The aim is to find which of 10 crystals of space group Pm has a minimum direct gap of 2.304 eV, to within 0.100 eV. The minimum direct gap is calculated for one candidate at a time with G0W0@PBE in VASP. The crystal structures were relaxed beforehand with r2SCAN.

Known values of mean atomic mass for the candidates are as follows.

| candidate | mean atomic mass (u) |
|---|---|
| Sn4Te2SeS | 105.13 |
| TaNbO5 | 50.55 |
| ZnAl2SnN4 | 36.76 |
| ScAlGa2N4 | 33.43 |
| Zr3TiSe2O6 | 47.96 |
| Ga2In2AsP3 | 67.12 |
| AlGaIn2N4 | 47.80 |
| ZrWO5 | 50.72 |
| MgZnCd2O4 | 47.31 |
| Zr2HfSiO8 | 43.08 |

Earlier results for crystals of space group Pm show that those with a higher mean atomic mass mostly have a smaller minimum direct gap, which guides the choice of candidate. The first calculation, for ScAlGa2N4, gives a minimum direct gap of 3.916 eV. The value is above the target. The next candidate has a higher mean atomic mass: Ga2In2AsP3, at 67.12 u, which gives 0.865 eV. A linear estimate from the last two results points to a mean atomic mass of roughly 51.23 u. The closest remaining candidate is ZrWO5, at 50.72 u, which gives 2.296 eV. With this result the crystal sought has been found, and the search ends.